A search over the biaxial strain in its plane for a target band gap of GeTe (single layer)

Calculations with PBEsol in Quantum ESPRESSO are used to find a biaxial strain in its plane for GeTe (single layer). At that setting, the band gap should equal 0.35 eV within 0.03 eV. Runs are possible at -1.5, 0, +1.5 and +3 %, and at no other setting.

At 0 %, the starting point, the value is 0.59 eV. This is too high. One run does not show which way to go. A second run is therefore made at +3 %. It gives 0.91 eV.

A straight line through the last two runs reaches the target at about -2.2 %. The nearest available setting is -1.5 %. It gives 0.33 eV. The target of 0.35 eV is thus met. The search required three runs.